This search looks for a crystal with a defect formation energy of 2.503 eV, within 0.100 eV, among 12 point defects in crystals that contain titanium. The defect formation energy is calculated with PET-OMat-S in UPET, one candidate at a time.

Each candidate has a maximum shift of a host atom from earlier calculations. These values are collected in the following table.

| candidate | crystal structure | defect | max. shift of a host atom (Å) |
|---|---|---|---|
| Ti10Si3Ge3 | P-62m | Ti vacancy (5-fold site), cell of 31 atoms | 0.12 |
| TiSi2 | Fddd | Si vacancy, cell of 35 atoms | 0.09 |
| Ti3Al2MoN2 | P3m1 | N vacancy (next to 3 Mo and 3 Ti), cell of 31 atoms | 0.07 |
| TiSiC2 | P6_3mc | Ti vacancy, cell of 31 atoms | 1.65 |
| TiTa3C4 | Pmmm | Ti-on-Ta antisite (site 1 of 2), cell of 32 atoms | 0.02 |
| ZrTi4N5 | C2/m | Ti vacancy (site 2 of 2), cell of 29 atoms | 0.13 |
| TiZn2O4 | P4_122 | Ti vacancy, cell of 27 atoms | 0.42 |
| HfTiN2 | Pmmn | Ti vacancy, cell of 31 atoms | 0.11 |
| TiW2CN2 | P-6m2 | C-on-N antisite, cell of 24 atoms | 0.01 |
| Ti3WC2 | Ima2 | C vacancy (next to 4 Ti and 2 W), cell of 23 atoms | 0.06 |
| ZrTiSi2 | Pmn2_1 | Si interstitial, cell of 33 atoms | 0.31 |
| TiH | rock salt | H vacancy, cell of 53 atoms | 0.03 |

For point defects in crystals that contain titanium, earlier results show a trend. Where the maximum shift of a host atom is larger, the defect formation energy is mostly higher. The choice of candidates follows this trend. The search starts with the Ti vacancy in ZrTi4N5. The result is 3.128 eV. Since the value is too high, the next crystal needs a smaller maximum shift of a host atom. The C vacancy in Ti3WC2 has a maximum shift of a host atom of 0.06 Å. Its calculated value is 2.487 eV. This crystal meets the tolerance. The search among candidates is complete.